Finding the uniaxial strain along y that gives KMnBr3 (cubic perovskite) the wanted volume per atom

We look for the uniaxial strain along y at which KMnBr3 (cubic perovskite) has a volume per atom of 29.1 Å³, within 0.1 Å³, and run PBE calculations in the unnamed code to find it. We can run the calculations only at -5.92, -2.77, -1.45 and 0 %.

We begin with 0 %, which gives 30.9 Å³. With the value too high, we turn to −1.45 %, because stretching a crystal usually gives it more volume. This run gives 30.4 Å³. A straight line through the last two runs reaches the target at about −5.2 %. The nearest available setting is −5.92 %, which gives 29.1 Å³. That is close enough to the target of 29.1 Å³, and the search ends.